**Pressure as a control on the minimum direct gap of Cd5SeS4 (R3m)**

This section traces a search for the pressure at which the minimum direct gap of Cd5SeS4 (R3m) equals 2.063 eV, within 0.008 eV, based on mBJ calculations performed in VASP. The geometries were taken from an earlier relaxation with PBE. No settings other than 0, 2, 4 and 6 GPa were considered in the runs.

The first run, at 4 GPa, gives 2.179 eV.

The value lies above the target. Since one run alone cannot show the direction, we try 6 GPa next and obtain 2.222 eV.

A straight line through the last two runs reaches the target at about -1.4 GPa. The nearest available setting is 0 GPa, which gives 2.065 eV.

The value falls within the tolerance, and the search stops here, having used three runs.